**Finding the strain along [100] under uniaxial stress at which AlGaSbAs (Pmm2) reaches a target volume per atom**

To find the strain along [100] under uniaxial stress that gives AlGaSbAs (Pmm2) a volume per atom of 26.64 Å³ (within 0.03 Å³), I ran a series of PBE calculations in CP2K. Only the following settings can be run: -2, -1, 0, +1 and +2 %.

At 0 % the result is 26.95 Å³. The value so far is too high. Since stretching a crystal usually gives it more volume, the next setting to try is -1 %, which gives 26.80 Å³. Drawing a straight line through the last two points puts the target near -2.1 %. I used -2 %, the closest available setting, and got 26.65 Å³. That is within tolerance of the target, so the search stops here.